## Crystals that contain copper screened by elastic constant C44

Question: which of the 11 crystals that contain copper has an elastic constant C44 of 17.0 GPa, within 3.0 GPa? The elastic constant C44 is calculated with MACE-MPA-0 in MACE 0.3.16, one candidate at a time. Earlier calculations give the following values of volume per atom for the candidates.

| candidate | structure | volume per atom (Å³) |
|---|---|---|
| Cu2Ag3AuSn2 | R3m | 17.9 |
| Mg2AlCuTe4 | I-42m | 31.3 |
| Co2Cu3 | R-3m | 11.5 |
| SmCuBiO4 | I4mm | 14.0 |
| CuAg | CsCl type | 15.1 |
| NbAlCuPt | F-43m | 15.2 |
| Al2CuRh3 | P4/mmm | 13.4 |
| Cu2AgIr | P4/mmm | 14.0 |
| Mg2Co3Cu3C2 | P-4m2 | 11.2 |
| Cu5Se2S3 | R3m | 19.2 |
| ScCu | CsCl type | 17.3 |

Among crystals that contain copper, a larger volume per atom has mostly gone with a lower elastic constant C44 in earlier results. The choice of candidate follows this trend.

1. The first candidate is CuAg. Its elastic constant C44: 65.6 GPa.
2. Above the target, so the choice moves to a larger volume per atom. Cu5Se2S3 (19.2 Å³) gives 16.8 GPa.

The result matches the target 17.0 GPa, so this is the crystal looked for. The search stops after two runs.